Finding the pressure that gives Ba2SrTi3O9 (Cmmm) a chosen lattice parameter c

The aim here is a lattice parameter c of 3.8436 Å for Ba2SrTi3O9 (Cmmm), to within 0.0060 Å, by adjusting the pressure. Each trial is a calculation with rigid-ion Morse in LAMMPS. Only the following settings can be computed: 0, 5, 10 and 20 GPa.

The search opens at 0 GPa, with a result of 3.9734 Å. The value so far is too high. Since pressure usually shortens the lattice parameters, the next setting to try is 10 GPa, on the side this points to. It gives 3.9029 Å. Drawing a straight line through the two most recent results points to about 18.4 GPa. We take the closest setting, 20 GPa, and get 3.8470 Å. The target of 3.8436 Å has now been reached closely enough, and the search finishes after three runs.